Search among crystals of space group Immm that contain oxygen for a target density

Which of 14 crystals of space group Immm that contain oxygen has a density of 9.91 g/cm³, within 0.20 g/cm³? Candidates are run in turn with MACE-MPA-0 in MACE. Candidates and their known mean atomic masses:

```
candidate,mean atomic mass (u)
GeSnO4,42.56
Si2GeSnO8,31.29
Sr3Cd2O5,56.77
Sr3Cu2O5,46.99
Li2CuO2,21.88
Si3SnO8,27.58
La3Ge2N3O4,55.67
TiNb3O8,37.88
K2TiO3,29.01
Mg3Cd2O5,37.77
Ir3SiO8,61.06
Zn4CoO5,40.04
RbO,50.73
Li2PtO2,48.19
```

Earlier results for crystals of space group Immm that contain oxygen show that those with a higher mean atomic mass mostly have a higher density. This guides the choice of candidates.

Starting with GeSnO4, the calculated density is 6.34 g/cm³. The result is too low. Ir3SiO8, with a higher mean atomic mass (61.06 u), follows and gives 9.78 g/cm³. This is the crystal that was looked for, and the search ends.